Target: a density of 4.291 g/cm³ ± 0.009 g/cm³ for Ti5SiN8 (F-43m). The setting varied is biaxial strain in the (001) plane, and each run is a PBE calculation in VASP 6.6.1. The available settings are limited to -2, -1, 0, +1 and +2 %.

At 0 %, the starting point, the result is 4.274 g/cm³. The current value is too low, and stretching a crystal usually lowers its density. The search therefore continued with -1 %, which produced 4.321 g/cm³. The search closes with no setting found. 0 % gives the closest result, 4.274 g/cm³, and is one of the two neighbouring settings -1 % and 0 % whose results bracket 4.291 g/cm³. Joining those results with a straight line gives about -0.4 % for the target.